Which of 11 crystals that contain tellurium has a density of 9.433 g/cm³, within 0.100 g/cm³? To answer this, candidates are calculated one after another using rVV10 in the unnamed plane-wave code.

The mean atomic mass is already known for every candidate and is listed below.

| candidate | mean atomic mass (u) |
|---|---|
| Cu2Ge2TeSe2S (Pm) | 74 |
| ScGa3GeTe7 (P3m1) | 102 |
| ReMo3Te4S4 (P3m1) | 93 |
| GeBi2Sb2Te7 (P3m1) | 136 |
| Ge2Sn2TeSe2S (Pm) | 88 |
| AsPTe3 (P2/m) | 98 |
| W2Te3Se (P-3m1) | 138 |
| PbAs2Te2S2 (R-3m) | 97 |
| Al2Bi2Te3S3 (Pm) | 95 |
| WTe2 (Pa-3) | 146 |
| BiSbTe3 (P2/m) | 143 |

The choice is guided by earlier results for crystals that contain tellurium, in which a higher mean atomic mass usually accompanies a higher density.

Starting with GeBi2Sb2Te7 gives a density of 6.635 g/cm³. This is too low, so a crystal with a higher mean atomic mass comes next: WTe2, whose mean atomic mass is 146 u. It gives 9.398 g/cm³. This meets the target of 9.433 g/cm³ to within tolerance, and the search among the crystals ends.